At which biaxial strain in its plane does the band gap of WMoS4 (single layer) reach 1.376 eV, within 0.030 eV? Calculations with GFN1-xTB in tblite answer this. The runs are limited to -1.5, -0.75, 0, +0.75 and +1.5 %.

We start at 0 %. The result is 1.692 eV. Too high so far. To find the direction, we try +0.75 %. The result is 1.531 eV.

The last two runs, joined by a straight line, hit the target near +1.47 %. The closest available setting is +1.5 %, which gives 1.381 eV. The result lies within the tolerance. No further runs are needed.